## Finding the biaxial strain in the (0001) plane that gives Al2CS (R3m) a chosen mean nearest-neighbour distance

The question now is at which biaxial strain in the (0001) plane the mean nearest-neighbour distance of Al2CS (R3m) reaches 2.018 Å, to within 0.001 Å. I answer it with MACE-MPA-0 calculations in MACE 0.3.16. Runs are possible at -3.6, -2.4, -1.2 and 0 %, and at no other settings.

The first run, at 0 %, gives 2.036 Å.
Since the value is too high and stretching a crystal usually moves its atoms apart, I shift to -2.4 %. The result there is 2.018 Å.
This is near enough to 2.018 Å, and the search is finished.